## Tuning the entropy at 298 K of Si (diamond) by share of Si replaced by C

We want the share of Si replaced by C at which Si (diamond) has an entropy at 298 K of 2.35 J/(K·mol of atoms), to within 0.80 J/(K·mol of atoms). To find it we run PBEsol in VASP at several settings. Calculations can be done at 0, 12.5, 62.5, 87.5 and 100 %, and at no other setting.

A first calculation at 62.5 % yields 7.33 J/(K·mol of atoms). Too high, but one point says nothing about the direction. A second run at 0 % gives 19.57 J/(K·mol of atoms). Fitting a straight line to the last two runs gives an estimate of about 88 %. We take 87.5 %, as close as we can get, and obtain 4.33 J/(K·mol of atoms). A straight line through the last two runs reaches the target at about 99 %. The nearest setting we can use is 100 %, and it gives 2.35 J/(K·mol of atoms). That is within the tolerance, so the search ends here.